Finding the biaxial strain in the (0001) plane that gives CaZn2P2 (P-3m1) a chosen band gap

We want the band gap of CaZn2P2 (P-3m1) to come to 1.38 eV, within 0.03 eV, and ask which biaxial strain in the (0001) plane achieves this. The answer comes from HSE06@PBE calculations in GPAW. The atomic positions and cell shapes come from an earlier relaxation with PBEsol. We can carry out runs at -3, -1.5, 0, +1.5 and +3 % and at no other settings.

The search opens with a run at +1.5 %, which gives 1.46 eV. We are above the target, and one run cannot show the way. A second run, at -1.5 %, gives 1.61 eV. Drawing a straight line through the last two results, we expect the target at roughly +3.1 %. We run at +3 %, the closest available setting, and obtain 1.31 eV. No available setting meets the tolerance. The neighbours +1.5 % and +3 % bracket 1.38 eV, yet both miss it by too much. The best we can offer is +3 %, which gives 1.31 eV. Interpolating linearly between them puts the target at roughly +2.3 %.